Let us find, among 11 single layers that contain sulfur, one whose effective hole mass is 3.580 mₑ within 0.100 mₑ. We calculate the candidates one by one with GLLB-SC in GPAW. The atomic positions and cell shapes were taken from a relaxation with r2SCAN+D3(BJ).

From earlier calculations we already know the minimum direct gap of every candidate:

```
candidate  minimum direct gap (eV)
W2Se3S                         2.2
ZrHfTiS6                       2.1
GaS                            4.4
Hf2TiS6                        1.4
ZrS2                           3.0
ZrSeS                          1.8
W2TeSe2S                       2.0
Ga4Se3S                        3.5
W2MoSeS5                       2.3
ZrHfS4                         2.4
W3SeS5                         2.4
```

This trend holds for single layers that contain sulfur in earlier results: a larger minimum direct gap mostly comes with a larger effective hole mass. It helps us decide which candidate to try.

Starting with Hf2TiS6, we get 0.266 mₑ. This is too low, so a crystal with a larger minimum direct gap is chosen next: Ga4Se3S, with a minimum direct gap of 3.5 eV. It gives 3.006 mₑ. Since the result is too low, GaS comes next. Its minimum direct gap of 4.4 eV is larger. The calculation gives 3.513 mₑ. This crystal meets the target, and we have found it after three runs.